The aim here is to find the pressure that gives SmTi2AlN (P4/mmm) a mean nearest-neighbour distance of 2.296 Å, within 0.001 Å. All runs use PBEsol, in VASP. The available runs are limited to 0, 1.5, 3 and 4.5 GPa.

The search starts at 4.5 GPa. This gives 2.288 Å.

The next run uses 3 GPa and gives 2.296 Å. This choice follows from the last result, which was too low, and from the fact that pressure usually brings the atoms closer together.

The result is close enough to the target. The search took two runs.